For MgCdCl4 (single layer), we search for the share of Cl replaced by I that gives a lattice parameter b of 7.2522 Å within 0.0400 Å, calculating each setting with PET-MAD-S 1.6 in UPET. Keep in mind that calculations are available only at 0, 25, 62.5, 75 and 100 %, so the answer has to be one of these settings.

The calculation at 25 % comes out at 6.7582 Å. The result falls short of the target. A second point is needed to see the trend, and at 0 % we find 6.5194 Å.

From the last two runs, a linear estimate gives roughly 77 %. The closest available choice is 75 %, where we find 7.2299 Å. This is within the tolerance, so the search stops here.